The aim is to find the thickness of a film with (10-10) faces at which TaCu (R-3m) has a work function of 4.32 eV within 0.02 eV, using PBEsol calculations in VASP. Runs are available only at 4, 4.8, 5.6 and 6.4 Å.

The search starts at 6.4 Å, where the value is 4.67 eV.
The starting run, at the edge of the range, returned a value above the target. This leaves settings on a single side. The run with 5.6 Å follows and yields 4.52 eV.
The last step went the right way but not far enough, so the next run is at 4 Å. It gives 4.26 eV.
Since the runs at 4 Å and 5.6 Å bracket the target, 4.8 Å is tried next and gives 4.32 eV.
This is within the tolerance, and the search ends.

The table below lists all runs described above in the order in which they were made.

| thickness (Å) | work function (eV) |
|---|---|
| 6.4 | 4.67 |
| 5.6 | 4.52 |
| 4 | 4.26 |
| 4.8 | 4.32 |